For Ge7Te6Se (R3), we ask which biaxial strain in the (0001) plane gives a mean nearest-neighbour distance of 2.716 Å, with a tolerance of 0.003 Å, and answer it with PET-MAD-S 1.6 runs in UPET. Runs can be performed at -3.6, -2.4, -1.2 and 0 %, but not at any intermediate setting.

At 0 %, the first result is 2.750 Å.

So far the value is too high. We know that stretching a crystal usually moves its atoms apart, so the search continues with -2.4 % and obtains 2.716 Å.

With 2.716 Å at -2.4 %, the target of 2.716 Å is reached. In all, two runs were needed.